The question is which strain along [100] under uniaxial stress brings the volume per atom of GeSnO4 (Cmmm) to 11.26 Å³, within 0.01 Å³. Calculations with CHGNet 0.3.0 in the chgnet package answer it. Runs are possible only at 0, +0.5, +1 and +1.5 %.

Starting at 0 % yields 11.17 Å³. So far the result is too low. Since stretching a crystal usually gives it more volume, the next setting is +0.5 %. It gave 11.19 Å³.

The value improved but still misses the target. The search moves on to +1 % and gets 11.22 Å³. Fitting a straight line to the last two points puts the target at about +1.67 %. The run at +1.5 %, the nearest option, gives 11.26 Å³. This is close enough to 11.26 Å³. The search is complete.

Run log, in order of execution:

```
strain (%),volume per atom (Å³)
0,11.17
0.5,11.19
1,11.22
1.5,11.26
```